This search identifies, among 12 sheets that contain sulfur, a crystal whose minimum direct gap equals 1.049 eV within 0.040 eV, calculating one candidate at a time (rVV10, the unnamed code).

Previously calculated mean nearest-neighbour distances of the candidates are given below.

| candidate | form | mean nearest-neighbour distance (Å) |
|---|---|---|
| SbS2 | 2 layers | 2.345 |
| InS | 4 layers | 2.567 |
| MoTeS | single layer | 2.534 |
| Sn4Se7S | 2 layers | 2.735 |
| Pt2Sn3S10 | single layer | 2.508 |
| Pt4SeS3O4 | single layer | 2.248 |
| Bi4Sb2Te8S | single layer | 3.073 |
| InGe2SbS5 | 2 layers | 2.693 |
| WMoTe3S | single layer | 2.598 |
| SnBiSbS4 | 2 layers | 2.816 |
| GaInS2 | single layer | 2.473 |
| InSbS | 4 layers | 2.677 |

Guided by earlier results, in which sheets that contain sulfur with a larger mean nearest-neighbour distance mostly show a smaller minimum direct gap, the search proceeds accordingly. We start with InGe2SbS5, whose minimum direct gap comes out as 0.510 eV. This is too low, so a crystal with a smaller mean nearest-neighbour distance follows: SbS2 (2.345 Å), giving 1.219 eV. Linear estimation suggests a mean nearest-neighbour distance of about 2.428 Å. Among those left, GaInS2 (2.473 Å) is closest, with a result of 1.747 eV. Against the rule of thumb, the value for GaInS2 moved away from the target. The mean nearest-neighbour distance is therefore only a partial guide, and the search proceeds. Since the value lies above the target, we turn to InSbS, whose mean nearest-neighbour distance is larger at 2.677 Å. It gives 1.062 eV. This is the crystal sought, found after four runs.